This section determines the biaxial strain in the (0001) plane at which the mean nearest-neighbour distance of HfTi3CN3 (R3m) reaches 2.1765 Å, within 0.0020 Å, using optB88-vdW calculations in CP2K 2026.2. Calculations are available only at the settings -1, 0, +1 and +2 %.

The first run, at +1 %, gives 2.1696 Å. It is known that stretching a crystal usually moves its atoms apart. As the result so far is too low, the search moves to +2 %, where the value is 2.1812 Å. The search ends without a setting that satisfies the tolerance. The results for +1 % and +2 %, adjacent among the available settings, bracket the target of 2.1765 Å without falling within the tolerance of it. The closest result is 2.1812 Å, obtained with +2 %. A straight line between the two results meets the target near +1.6 %.